### Finding the biaxial strain in the (010) plane that gives Sr2TaBiO6 (Amm2) a chosen band gap

We look for the biaxial strain in the (010) plane at which the band gap of Sr2TaBiO6 (Amm2) reaches 1.749 eV, within 0.030 eV, using LAK in VASP. All crystal structures used here come from an earlier relaxation with PBEsol. Runs can only be done at -2, -1, 0, +1 and +2 %.

First, at 0 %: 1.444 eV. That is too low, and one run does not show which way to go, so a second run follows at -1 %. It gives 1.593 eV.

Next, a linear estimate: about -2.0 %. The nearest available setting is -2 %, and it gives 1.764 eV. Since this falls within the tolerance, no further run is needed.